This page records a search for the biaxial strain in the (010) plane that brings the minimum direct gap of BaTeSe (Fmmm) to 0.904 eV (tolerance 0.008 eV), using PBEsol as implemented in VASP. Only the following settings can be computed: -1, -0.5, 0, +0.5 and +1 %.

At 0 %, the initial calculation yields 0.989 eV. A second run at -1 % is needed to find the direction, since the value so far is too high. It returns 1.070 eV. Fitting a straight line to the two most recent points suggests about +1.05 %. The closest setting that can be used is +1 %, where the result is 0.909 eV. The search ends at +1 %, where the value of 0.909 eV meets the target. In total, three runs were needed.